This section determines the biaxial strain in the (0001) plane at which the volume per atom of ZnS (wurtzite) equals 20.92 Å³ to within 0.07 Å³, using PBE calculations in VASP 6.6.1. The available runs are restricted to -2.4, -1.2, 0, +1.2 and +2.4 %, and no intermediate settings can be computed.

At 0 %, the first calculation yields 20.20 Å³.

The current value is too low. It is known that stretching a crystal usually gives it more volume. The search therefore moves to +2.4 %, which yields 20.90 Å³. With this result inside the tolerance, the search ends.